# Target volume per atom for Mg3As2 (Pn-3m): search over share of Mg replaced by Cd

At which share of Mg replaced by Cd does the volume per atom of Mg3As2 (Pn-3m) reach 22.682 Å³, within 0.100 Å³? Calculations with LDA in VASP answer this. Calculations can be run at 0, 16.7, 50, 83.3 and 100 % and at no other settings.

The search starts at 100 % with a result of 24.665 Å³. The first run was made at an end of the range, and its value exceeds the target. This leaves settings on one side only, and 50 %, run next, gives 23.434 Å³. The linear estimate from the last two runs is about 19 %. The next run uses the nearest available setting, 16.7 %, and gives 22.978 Å³. Continuing in the same direction to 0 % gives 22.734 Å³. This meets the target 22.682 Å³ within the tolerance. The search ends here, after four runs.